Aim: find the strain along a shortest lattice vector under uniaxial stress at which Mo2Se3S (single layer) has a mean nearest-neighbour distance of 2.4696 Å, within 0.0005 Å, using Stillinger-Weber in LAMMPS 22 Jul 2025. Runs are possible only at 0, +1, +2 and +4 %.

The first run, at 0 %, gives 2.4633 Å. Stretching a crystal usually moves its atoms apart. With the current value too low, the next setting is +1 %, which yields 2.4670 Å. A straight line through the last two runs reaches the target at about +1.7 %. The nearest available setting, +2 %, gives 2.4698 Å. The result is within tolerance, which ends the search after three runs.